### Search among crystals of space group P-6m2 for a specified density of states near the Fermi level

Among 12 crystals of space group P-6m2, a crystal with a density of states near the Fermi level of 0.39 states/eV per atom ± 0.03 states/eV per atom is sought. Candidates are calculated one after another using VASP at the SCAN level. These calculations start from structures relaxed with a different method, r2SCAN. The mean atomic mass is known for all candidates, as shown in the table.

```json
[
  {"candidate": "Ti4AlCoN2", "mean atomic mass (u)": 38.2},
  {"candidate": "HfRuWC", "mean atomic mass (u)": 118.9},
  {"candidate": "Na4SrCS", "mean atomic mass (u)": 32.0},
  {"candidate": "Al2CdSnO6", "mean atomic mass (u)": 38.1},
  {"candidate": "Cu7Rh", "mean atomic mass (u)": 68.5},
  {"candidate": "Ga2CdSnO6", "mean atomic mass (u)": 46.7},
  {"candidate": "Pt4GeSn", "mean atomic mass (u)": 161.9},
  {"candidate": "VPt4Ge", "mean atomic mass (u)": 150.6},
  {"candidate": "TaCo6Mo", "mean atomic mass (u)": 78.8},
  {"candidate": "Pt4SiGe", "mean atomic mass (u)": 146.8},
  {"candidate": "In2CdSnO6", "mean atomic mass (u)": 55.7},
  {"candidate": "Ta2Nb2VN5", "mean atomic mass (u)": 66.9}
]
```

Among crystals of space group P-6m2, a higher mean atomic mass has mostly been found together with a higher density of states near the Fermi level in earlier results, and the search is guided accordingly.

Ga2CdSnO6 was calculated first and yielded 0.10 states/eV per atom. Being below the target, the result points to a higher mean atomic mass. For TaCo6Mo (mean atomic mass 78.8 u), the calculation gave 0.91 states/eV per atom. Joining the last two results by a straight line, the target corresponds to a mean atomic mass of approximately 58.2 u. The calculation for In2CdSnO6, the nearest remaining candidate at 55.7 u, gave 0.09 states/eV per atom. A straight line through the last two results put the target at a mean atomic mass of about 64.2 u. Of the remaining candidates, Ta2Nb2VN5 came nearest (66.9 u) and gave 0.07 states/eV per atom. Contrary to expectation, Ta2Nb2VN5 gave a result further from the target, so the mean atomic mass cannot serve as the sole guide. Further candidates are considered. As the last result is too low, Cu7Rh, with a higher mean atomic mass (68.5 u), was calculated next and gave 0.38 states/eV per atom. With this result inside the tolerance, the search among the crystals was concluded after five runs.